The question is which biaxial strain in the (001) plane brings the density of SiSn (Pmma) to 4.40 g/cm³, within 0.01 g/cm³. Calculations with r2SCAN in GPAW answer it. The set of possible settings is limited to 0, +1.2, +2.4 and +3.6 %.

Starting at 0 % yields 4.53 g/cm³. So far the result is too high. Since stretching a crystal usually lowers its density, the next setting is +1.2 %. It gave 4.46 g/cm³. Fitting a straight line to the last two points puts the target at about +2.2 %. The run at +2.4 %, the nearest option, gives 4.40 g/cm³. This matches the target within the tolerance. The search ends here.

Run log, in order of execution:

```
strain (%),density (g/cm³)
0,4.53
1.2,4.46
2.4,4.40
```